Among 13 crystals that contain vanadium, a maximum atomic spin moment of 1.13 μB (tolerance 0.04 μB) is sought. Each candidate is calculated in turn with LAK using VASP 6.6.1. The crystal structures had been relaxed beforehand with PBE+D3(BJ). The density of states near the Fermi level of each candidate is known from previous calculations:

\begin{tabular}{lrr}
\hline
candidate & structure & DOS within 0.2 eV of the Fermi level (states/eV per atom) \\
\hline
VSbAs2I2 & P-6m2 & 0.5 \\
VBi2SbI2 & P-6m2 & 0.5 \\
VMo2Se3S3 & P3m1 & 0.1 \\
VPtTe4 & P2/m & 0.4 \\
VMoS4 & P-6m2 & 0.1 \\
TiVS4 & P-3m1 & 0.2 \\
VBiSe4 & P-6m2 & 0.4 \\
TaVS4 & P-6m2 & 0.4 \\
VPtSe4 & P2/m & 0.5 \\
VSbAs2Br2 & P-6m2 & 0.3 \\
VPtS4 & P2/m & 0.4 \\
ScVTe2Se2 & P-6m2 & 0.4 \\
VWSe4 & P-6m2 & 0.1 \\
\hline
\end{tabular}

Trend from earlier results, limited to crystals that contain vanadium: higher density of states near the Fermi level, mostly larger maximum atomic spin moment. Candidates are picked accordingly.

The search starts with VMo2Se3S3, which gives 0.97 μB. Since the value is below the target, a candidate with a higher density of states near the Fermi level follows: TiVS4, at 0.2 states/eV per atom. Result: 1.15 μB. This crystal meets the criterion, so no further candidates are checked.